Picking out a crystal with the right mean nearest-neighbour distance from crystals of three elements

Which of these 12 crystals of three elements has a mean nearest-neighbour distance of 2.0828 Å, to within 0.0400 Å? To find out, we calculate the mean nearest-neighbour distance for one candidate at a time, using SevenNet-l3i5+D3(BJ) in SevenNet. For each candidate, the mean atomic mass is already available. The table below lists it.

| candidate | structure | mean atomic mass (u) |
|---|---|---|
| AlGa2As3 | I-4m2 | 65 |
| HfSn4Se10 | P-3m1 | 96 |
| Sn4SeS7 | Cm | 65 |
| Sb4Te3Se3 | C2/m | 111 |
| Si3SnO8 | C2/m | 28 |
| Zn2Al2Se5 | P-3m1 | 64 |
| Li3AgF4 | R-3m | 26 |
| TaVO5 | I4mm | 45 |
| ScInO3 | R3m | 42 |
| Co4Si3Ge | R3 | 49 |
| HfGe5N8 | R-3m | 47 |
| SiGe5N8 | Pm | 36 |

Earlier calculations on crystals of three elements show a trend that guides our choice: crystals of this kind with a higher mean atomic mass mostly have a larger mean nearest-neighbour distance.

We begin the search with HfSn4Se10. The result is 2.7152 Å. To bring the value down, a crystal with a lower mean atomic mass is needed. Co4Si3Ge, with a mean atomic mass of 49 u, gives 2.3179 Å. Since the value exceeds the target, the next candidate should have a lower mean atomic mass. The calculation for SiGe5N8, whose mean atomic mass is 36 u, gives 1.8107 Å. Joining the last two results with a straight line points to a mean atomic mass near 43 u. We choose ScInO3, whose mean atomic mass of 42 u is closest, and get 2.0943 Å. This lies close enough to 2.0828 Å, so the search ends with this crystal after four runs.